The question is this. At which biaxial strain in the (001) plane does the density of Ni2PdPtGe4 (Pm) reach 9.53 g/cm³, within 0.02 g/cm³? Calculations with PBE in CP2K 2026.2 will answer it. The choice of setting is limited. A run can be made at -1, 0, +1 and +2 % only.

The first setting is 0 %. It gives 9.56 g/cm³. So far the result is too high. It is known that stretching a crystal usually lowers its density. The search therefore moves to +2 %. The value there is 9.39 g/cm³. The results at 0 % and +2 % bracket the target. We choose +1 %, which lies between them. The value is 9.48 g/cm³. The settings 0 % and +1 % are neighbours, and the target of 9.53 g/cm³ lies between their results. Neither result is within the tolerance. The closest is 0 %, with 9.56 g/cm³. A straight line between the two results reaches the target at about +0.4 %.

The runs described so far are gathered in the table below, in their original order.

```
strain (%)  density (g/cm³)
0                      9.56
2                      9.39
1                      9.48
```